For SnSeS (Imma), the mean nearest-neighbour distance depends on the thickness of a film with (110) faces. The aim is a mean nearest-neighbour distance of 2.564 Å, within 0.003 Å. We calculate it with PBEsol in the unnamed plane-wave code. Calculations are available only at the following settings: 5.3, 8, 10.6 and 13.3 Å.

We begin at 8 Å. The result is 2.557 Å. The value is below the target. The direction to move is not yet known, so we try 10.6 Å. The result is 2.566 Å. The target of 2.564 Å is thus met. The search required two runs.